The aim is to find the biaxial strain in the (001) plane at which the density of Sc3InN4 (Pm-3m) reaches 5.54 g/cm³, within 0.01 g/cm³. Calculations with LDA in CP2K are used to answer this. Calculations are available only at the settings -1, 0, +1 and +2 %.

Starting at 0 %, the calculation produces 5.62 g/cm³. At this stage the value was too high. It is known that stretching a crystal usually lowers its density. The search therefore turned to +2 %, and the result was 5.47 g/cm³.

The last two results, joined by a straight line, point to about +1.1 %. Since the nearest available setting is +1 %, the next run is made there. It gives 5.54 g/cm³. The result falls within the tolerance, which ends the search after three runs.